The task is to find the strain along [0001] under uniaxial stress at which the volume per atom of Ga2GeTe4 (R-3m) reaches 26.96 Å³, within 0.04 Å³. rev-vdW-DF2 calculations in VASP provide the answer. The setup permits calculations at -1.5, 0, +1.5 and +3 % and at no other settings.

We start at 0 % and obtain 27.20 Å³.

The current result is too high, and stretching a crystal usually gives it more volume. The search therefore tries -1.5 % next and obtains 26.98 Å³. That result meets the tolerance, and the search ends after two runs.